## Which biaxial strain in the (001) plane gives CdGeP2 (I-42d) the band gap I want

Goal: a band gap of 1.43 eV for CdGeP2 (I-42d), within 0.02 eV, by adjusting the biaxial strain in the (001) plane. Calculations: GLLB-SC, GPAW. Structure relaxation was done earlier with HSE06, and I kept those structures here. Runs are possible at 0, +1.5, +3 and +4.5 % and at no other settings.

Starting at 0 %, I get 1.59 eV. The next run uses +1.5 % and gives 1.43 eV. I chose it because the first run, made at the extreme setting, gave a result that was too high, so only settings on one side were left. This meets the target of 1.43 eV within the tolerance, and I stopped after two runs.